The aim was to find the strain along [11-20] under uniaxial stress at which the volume per atom of CaSi2 (R-3m) reached 22.32 Å³, within 0.03 Å³. This was done with r2SCAN calculations in the unnamed code. Runs could be performed only at -2.4, -1.2, 0, +1.2 and +2.4 %.

A first run was made at +1.2 % and gave 22.57 Å³. The value so far was too high. Since stretching a crystal usually gives it more volume, the next run used -1.2 %, which gave 22.25 Å³.

The runs at -1.2 % and +1.2 % lay on either side of the target, so 0 % was tried next. The result was 22.41 Å³. The target of 22.32 Å³ lay between the results for -1.2 % and 0 %, which were neighbouring settings, but neither result was within the tolerance. The closer of the two was -1.2 %, with 22.25 Å³. A straight line between the two results reached the target at about -0.7 %.